The goal is a crystal with an effective hole mass of 0.18 mₑ, within 0.04 mₑ, from among 9 crystals that contain gallium. Each candidate is computed separately using r2SCAN in the unnamed plane-wave code.

The table lists the minimum direct gap of each candidate, taken from earlier calculations.

| candidate | minimum direct gap (eV) |
|---|---|
| Al2Ga3InN6 (Cm) | 2.3 |
| AlGa2In2P5 (Cm) | 1.8 |
| LiGaSnS4 (I-4) | 2.8 |
| Al2Ga3InSb6 (Cm) | 0.4 |
| AlGa5As6 (R3) | 1.1 |
| LuGaO3 (R-3c) | 4.7 |
| GaN (zinc blende) | 2.2 |
| AlGa3Sb3P (Pmm2) | 0.5 |
| Ba3Ga2O6 (I4/mmm) | 2.0 |

Previous results for crystals that contain gallium relate the two properties. Those with a larger minimum direct gap mostly have a larger effective hole mass, and this directs the choice.

The calculation for Al2Ga3InSb6, the first candidate, yields 0.08 mₑ. To raise the value, a candidate with a larger minimum direct gap is taken: AlGa3Sb3P, at 0.5 eV. The result is 0.12 mₑ. A value below the target calls for a larger minimum direct gap. The choice is AlGa5As6, whose minimum direct gap is 1.1 eV, and its result is 0.17 mₑ. The search is complete. This crystal is the one that was looked for.